Here the search runs over 9 point defects in crystals that contain iridium: the aim is a substitution energy of 0.819 eV, within 0.050 eV, and each candidate is calculated on its own with PBEsol in VASP. Earlier calculations already give the change in volume per atom of each candidate, as the table below shows.

| candidate | crystal structure | defect | change in volume (%) |
|---|---|---|---|
| PtIr | Pmmn | Cu-doped, cell of 32 atoms | -0.64 |
| IrRuO4 | Cmmm | P-doped, −1.5% biaxial strain in the (100) plane, cell of 24 atoms | 3.95 |
| GaIr | CsCl type | Si-doped, cell of 32 atoms | -0.25 |
| IrMo3 | Pm-3n | Au-doped, cell of 32 atoms | 0.43 |
| Ir | fcc | Fe-doped, cell of 27 atoms | -0.74 |
| Al5Rh4Ir | P4/m | Ga-doped, cell of 30 atoms | 0.14 |
| Ta2NbIr | Heusler | W-doped, cell of 32 atoms | -0.12 |
| LiGa2Ir | Heusler | Si-doped, cell of 32 atoms | -0.41 |
| YIr2Si2 | P4/nmm | Zr-doped, cell of 30 atoms | -0.81 |

Earlier results for point defects in crystals that contain iridium show that those with a larger change in volume per atom mostly have a higher substitution energy as well, which helps to guide the choice.

Beginning with Cu-doped PtIr, we obtain a substitution energy of -0.077 eV.

To bring the value up, the next choice has a larger change in volume per atom: Au-doped IrMo3, at 0.43 %, giving 1.043 eV.

From the last two results, the linear estimate is a change in volume per atom of about 0.22 %. Ga-doped Al5Rh4Ir comes nearest among those not yet tried, with 0.14 %, and gives 0.784 eV.

With that result, the search has found its crystal, after three runs.